### Tuning the band gap of LiInO2 (I4_1/amd) by biaxial strain in the (100) plane

To determine the biaxial strain in the (100) plane that gives LiInO2 (I4_1/amd) a band gap of 3.57 eV (within 0.01 eV), I performed calculations with mBJ in VASP. The atomic positions and cell shapes are those obtained by an earlier relaxation with PBEsol. The available data are limited to the settings 0, +1.2, +2.4 and +3.6 %.

The run at 0 %, with which I began, gives 3.72 eV.

I began at one end of the range of settings, and the result there was too high. All remaining candidates lie on the opposite side, so the second run uses +1.2 %. It gives 3.65 eV.

A straight line through the last two runs reaches the target at about +2.6 %. The nearest available setting is +2.4 %, and there I obtain 3.57 eV.

With this result inside the tolerance, no further runs are needed. The search took three runs.